Calculations with PBE in VASP are used, one candidate at a time, to find which of 9 crystals that contain nickel has a density of 6.946 g/cm³ to within 0.100 g/cm³. For all candidates, the known mean atomic mass is given in the following table.

```
candidate             mean atomic mass (u)
Ti4Co3Ni5Sn4 (P-43m)                 71.04
CoNi2IrSi4 (P2_1/m)                  60.11
Ni2SiGe (Pmn2_1)                     54.53
ZrHfAlNi (F-43m)                     88.85
TiCoNiSi6 (P3m1)                     37.11
CoNiB2 (Pmc2_1)                      34.81
Co4NiSi10 (C2/m)                     38.35
NiRuSi4 (P4/mmm)                     45.35
In4Ni6AgPd (Pmm2)                    85.48
```

Within crystals that contain nickel, earlier results show that the density is mostly higher where the mean atomic mass is higher. This tendency guides the selection.

First, Co4NiSi10 is calculated, giving a density of 4.946 g/cm³.

Too low a result points to a higher mean atomic mass, and CoNi2IrSi4, at 60.11 u, is calculated next, yielding 7.807 g/cm³.

According to a linear estimate from the last two results, the target lies at a mean atomic mass of about 53.56 u. Among those left, Ni2SiGe is nearest (54.53 u) and gives 6.978 g/cm³.

This crystal is therefore the one that was sought.